Our aim is a mean nearest-neighbour distance of 2.575 Å for Nb6CoCu (Pm-3), within 0.001 Å, by choosing the strain along [001] under uniaxial stress. We find the right setting through PBEsol calculations done with SIESTA. Only the following settings can be computed: -1.6, -0.8, 0, +0.8 and +1.6 %.

We start with 0 % and obtain 2.571 Å. We know that stretching a crystal usually moves its atoms apart. With the current value too low, this points to +1.6 % as the next setting, and the run there gives 2.575 Å. This is within the tolerance, so the search ends here.